Biaxial strain in the (010) plane needed for a given strain normal to the plane in MgGeO3 (Cmcm)

This search varies the biaxial strain in the (010) plane for MgGeO3 (Cmcm). The target is a strain normal to the plane of 0.9 %, give or take 0.1 %. The calculations use PET-MAD-S 1.6+D3(BJ) in UPET 0.3.1. We can run at -2, -1, +1 and +2 %. No other settings are possible.

We start at +2 %. The result is −0.8 %. So far the result is too low. Since a crystal that is stretched in a plane usually gets thinner across it, the next run uses +1 %. The result is −0.4 %. The last two runs, joined by a straight line, hit the target near −2.2 %. The closest available setting is −2 %, which gives 0.9 %. This is within the tolerance of the target, 0.9 %. The search ends here, after three runs.

The runs appear below in the order in which they were carried out.

```
strain (%)  normal strain (%)
2                        −0.8
1                        −0.4
−2                        0.9
```